Finding the biaxial strain in the (110) plane at which LaTe (rock salt) has the in-plane stress we want

Here is the question. At which biaxial strain in the (110) plane does the in-plane stress of LaTe (rock salt) reach 0.6 GPa, within 0.1 GPa? We answer it with PET-OMat-S calculations in UPET. The catch is that runs exist for -1.5, -0.75, +0.75 and +1.5 % and for nothing in between.

The search begins at -0.75 %, which gives -0.6 GPa.

The value came out too low. What we know is that more stretching needs more tensile stress. So +0.75 % is the sensible next step. It gives 0.6 GPa.

This meets the target 0.6 GPa within the tolerance. No more runs are needed.